## Volume per atom of Ti2VCu3 (P3m1) as a function of pressure

Calculations with LDA in the unnamed code locate the pressure that brings the volume per atom of Ti2VCu3 (P3m1) to 12.267 Å³, within 0.030 Å³. Results are available solely for 0, 2, 4, 6 and 8 GPa.

The first run, at 2 GPa, gives 12.542 Å³. It is known that pressure lowers the volume per atom. As the value obtained so far is too high, 4 GPa is chosen next and yields 12.394 Å³. A linear estimate places the target at about 5.7 GPa. The run at the nearest setting, 6 GPa, yields 12.254 Å³. The result matches the target of 12.267 Å³ within the tolerance, so the search ends after three runs.